The question here is at which share of In replaced by Al the lattice parameter b of In6As5P (Cm) reaches 12.741 Å, within 0.050 Å. I answered it with PET-OMat-S calculations in UPET. The set of possible settings is 0, 33.3, 66.7, 83.3 and 100 %, and no others can be run.

The first run, at 66.7 %, gives 12.360 Å.

The first result is too low. It is not yet clear which way to go. To find out, a run at 0 % follows. It gives 13.052 Å.

A linear estimate from the last two runs puts the target near 30 %. The closest setting I can use is 33.3 %. The result there is 12.709 Å.

This value is close enough to 12.741 Å. No further runs are needed.